Selecting from crystals that contain tellurium by maximum zone-centre phonon frequency without LO shift

Which of 11 crystals that contain tellurium has a maximum zone-centre phonon frequency without LO shift of 167 cm⁻¹, within 4 cm⁻¹? The maximum zone-centre phonon frequency without LO shift is calculated for one candidate at a time with LDA in CP2K.

Known values of volume per atom, from earlier calculations, are collected in the table below for all candidates.

| candidate | structure | volume per atom (Å³) |
|---|---|---|
| AlAgTe2 | P-42_1m | 24.6 |
| SnSb2Te2Se2 | R-3m | 27.4 |
| ScInGeTe4 | R3m | 28.2 |
| ZnPbTe2 | P-4m2 | 34.8 |
| CdHg2Te2S | P3m1 | 30.6 |
| In2Te5 | I4/m | 32.8 |
| Sc2GeTe4 | I-4m2 | 27.4 |
| ScBiTe2S | R3m | 27.0 |
| Cu2HgGeTe4 | I-42m | 27.6 |
| BiPTe2S | R3m | 26.0 |
| GeBi2Te2Se2 | R3m | 28.2 |

Among crystals that contain tellurium, a larger volume per atom has mostly gone with a lower maximum zone-centre phonon frequency without LO shift in earlier results, and the search uses this as a guide. For CdHg2Te2S, the first candidate, the result is 266 cm⁻¹. The next candidate, ZnPbTe2, has a larger volume per atom (34.8 Å³), as the last result was too high. It gives 167 cm⁻¹. The target of 167 cm⁻¹ is met within the tolerance by this crystal, and no further candidates are needed.